Among 16 point defects in crystals that contain yttrium, I am looking for one with a defect formation energy of 9.0 eV, within 0.4 eV. I calculate the defect formation energy one candidate at a time with PET-OMat-S in UPET 0.3.1. For each candidate, the outward shift of the neighbours from earlier calculations is listed below.

```
candidate    crystal structure                                                                  defect  mean outward shift of neighbours (Å)
Y2MgTe4                  P-6m2                                             Y vacancy, cell of 27 atoms                                 -0.02
YAlO3                      R32                                             Y vacancy, cell of 39 atoms                                  0.19
YGa2                    P6/mmm                                             Y vacancy, cell of 23 atoms                                 -0.04
Y3InN4                    R-3m  In vacancy, +1.2% biaxial strain in the (0001) plane, cell of 31 atoms                                  0.12
YAg                  CsCl type                                            Ag vacancy, cell of 31 atoms                                 -0.03
YClO                    P4/nmm                                            Cl vacancy, cell of 23 atoms                                 -0.05
CeY2H9                   P-3m1                H vacancy (next to 1 Ce, 10 H and 3 Y), cell of 35 atoms                                 -0.21
YSc2Al2InN6                 P1                        Y-on-Sc antisite (site 2 of 2), cell of 36 atoms                                  0.12
YScInN3                   I4mm                                      Sc-on-Y antisite, cell of 30 atoms                                 -0.07
YMg                      P-6m2                      Y vacancy (next to 3 Mg and 9 Y), cell of 23 atoms                                 -0.02
Y2Sc2InN5                 C2/m                                             Y vacancy, cell of 29 atoms                                  0.15
Y3Si2I                   P-3m1                                            Si vacancy, cell of 23 atoms                                  0.02
YSc5N6                    C2/m                              Sc vacancy (site 1 of 3), cell of 23 atoms                                  0.17
YCdPt                     I4mm                                            Cd vacancy, cell of 26 atoms                                 -0.12
Y2Sc3InN6                   Cm                               Y vacancy (site 1 of 2), cell of 23 atoms                                  0.13
NaYS2                     R-3m                                             Y vacancy, cell of 27 atoms                                  0.12
```

Earlier results for point defects in crystals that contain yttrium indicate that the defect formation energy tends to be higher when the outward shift of the neighbours is larger, so I chose candidates with this in mind. The first calculation, for the H vacancy in CeY2H9, gives 0.0 eV. The value is too low. So the next pick is the Si vacancy in Y3Si2I, whose outward shift of the neighbours is larger, at 0.02 Å. It gives 1.8 eV. Since the result is too low, I moved to the Y vacancy in YAlO3, whose outward shift of the neighbours is larger at 0.19 Å. The result is 10.4 eV. Above target, so the next candidate is the Y vacancy in Y2Sc2InN5, with a smaller outward shift of the neighbours of 0.15 Å. It gives 8.3 eV. A straight line through the last two results puts the target at an outward shift of the neighbours of about 0.16 Å. Of the remaining candidates, the Sc vacancy in YSc5N6 comes nearest (0.17 Å), and it gives 8.9 eV. This is the crystal I was looking for, so the search ends after five runs.